## Finding the share of Sn replaced by Pb that gives GeSnSe2 (single layer) a wanted lattice parameter b

I ask at which share of Sn replaced by Pb the lattice parameter b of GeSnSe2 (single layer) reaches 4.3972 Å, within 0.0070 Å, and answer it with SevenNet-l3i5 calculations in SevenNet. I can only run calculations at the following settings: 0, 33.3, 66.7 and 100 %.

A first calculation at 33.3 % yields 4.4528 Å.

Too high. To find the direction I need a second point, and at 0 % I obtain 4.4009 Å.

With this value inside the tolerance, the search is complete after two runs.